# Searching among crystals that contain zinc for a target band gap

Among 12 crystals that contain zinc, a crystal is sought with a band gap of 2.8 eV, within a tolerance of 0.1 eV. The band gap of each candidate is calculated in turn with PBEsol+D3(BJ), using SIESTA.

The table below lists the volume per atom of each candidate, taken from earlier calculations.

```
candidate  structure  volume per atom (Å³)
Zn2SeS           R3m                 20.77
Mg5Zn3O8      I4/mmm                  9.33
Mg2ZnCdO4       P3m1                 12.76
ZnCdTe2         P3m1                 30.46
Zn3TeS2         P3m1                 21.74
MgZnSe2         P3m1                 24.16
Zn5Te2S3       I-4m2                 22.41
ZnCd3Te4       P-43m                 31.79
ZnHgF4          Cmmm                 13.87
MgZnO2          R-3m                  9.32
ZnIn2S4       spinel                 21.13
Zn5Se2S3         R3m                 19.84
```

For crystals that contain zinc, earlier results suggest that a larger volume per atom usually accompanies a smaller band gap, and the candidates are chosen with this in mind.

For Mg2ZnCdO4, the first candidate, the calculation yields 0.9 eV. The result lies below the target. A candidate with a smaller volume per atom is therefore selected, namely MgZnO2, at 9.32 Å³, and its calculation yields 2.8 eV. This crystal is therefore the one sought, and the search ends.